Searching over the biaxial strain in the (0001) plane to reach a target in-plane stress for MgCdSn2O6 (R3)

The task was to find the biaxial strain in the (0001) plane that brought the in-plane stress of MgCdSn2O6 (R3) to -4.60 GPa, within 0.70 GPa. Each run was a PBE calculation done in CP2K. We restricted ourselves to -2, -1, +1 and +2 %, because no calculations could be carried out at any other setting.

We began with a run at +2 %, which gave 5.72 GPa. We were too high at this stage. Since more stretching needs more tensile stress, we moved to +1 %, on the side that should correct this. That run gave 2.94 GPa. The last two runs defined a straight line, which met the target at about -1.7 %. We chose -2 % as the nearest setting, and it gave -6.45 GPa. We drew a straight line through the last two results. It crossed the target at about -1.4 %, so we ran the nearest available setting, -1 %, and got -3.16 GPa. We had run out of settings to try. The two neighbouring settings -2 % and -1 % bracketed the target of -4.60 GPa, yet both missed the tolerance. Of the two, -1 % came closer, giving -3.16 GPa. A linear estimate between them put the target at roughly -1.4 %.